The aim was to find the pressure at which the lattice parameter a of TiTa (P3m1) reached 2.875 Å, within 0.002 Å. This was determined by calculations with EAM in LAMMPS 22 Jul 2025. Runs were possible only at the following settings: 0, 1.5, 3 and 6 GPa.

The initial setting was 0 GPa, for which 2.923 Å was obtained. The current value was too high, and because pressure usually shortens the lattice parameters, the search turned to the side this implied. At 3 GPa the result was 2.898 Å. Drawing a straight line through the two most recent results gave an estimate of about 5.8 GPa. At 6 GPa, the nearest setting available, the value was 2.876 Å. The value was within the tolerance, so the search concluded after three runs.